# A crystal with a specified density from among crystals of space group P-31m

To find a crystal among 14 crystals of space group P-31m with a density of 3.46 g/cm³ (within 0.60 g/cm³), candidates were calculated one after another at the PBEsol level using the unnamed plane-wave code.

The mean atomic mass of each candidate, which was already known, is listed in the following table.

```
candidate,mean atomic mass (u)
ZrGe2O6,37
Pd2Ir7,173
Zn2Al7,36
Y6O,78
Ta2N,125
NiSb2O6,44
FeCo8Ni3,59
Mn2FeP6C6,28
CaRu2O6,38
Mn2FeC6N6,21
W2N,127
SrRu2O6,43
Ta2C,125
Ta6CN2,125
```

The choice among the candidates is guided by earlier results for crystals of space group P-31m, in which a higher mean atomic mass mostly came with a higher density.

1. For the first candidate, CaRu2O6, the calculation gives 5.04 g/cm³.
2. With the result above the target, we turned to Mn2FeC6N6, whose mean atomic mass of 21 u is lower, and found 2.76 g/cm³.
3. A linear estimate from the last two results places the target near a mean atomic mass of 26 u. The closest remaining candidate is Mn2FeP6C6, with 28 u. It gives 2.83 g/cm³.
4. Since the result falls short of the target, we moved to a higher mean atomic mass and calculated Zn2Al7 (36 u), obtaining 3.72 g/cm³.

The search therefore ends with this crystal, which is the one that was sought.